This section describes a search: at which pressure does the band gap of InBr (Cmcm) come to 0.23 eV, within 0.04 eV? The calculations were done with PBEsol, using Quantum ESPRESSO. Before these calculations, the structures were relaxed with a different method, r2SCAN. For this question the available settings are 0, 1.5, 3 and 4.5 GPa. Intermediate values cannot be run.

We start at 0 GPa and obtain 0.95 eV. Because the first run already sat at the end of the range and came out too high, every remaining setting lies on one side of it. We therefore continued with 1.5 GPa and obtained 0.62 eV.

A linear estimate from the last two runs puts the target near 3.3 GPa. We run at 3 GPa, the closest setting available, and get 0.39 eV. The last two points, joined by a straight line, suggest about 4.0 GPa. We take the nearest available setting, 4.5 GPa, which gives 0.23 eV. That is close enough to the target of 0.23 eV, and the search stops after four runs.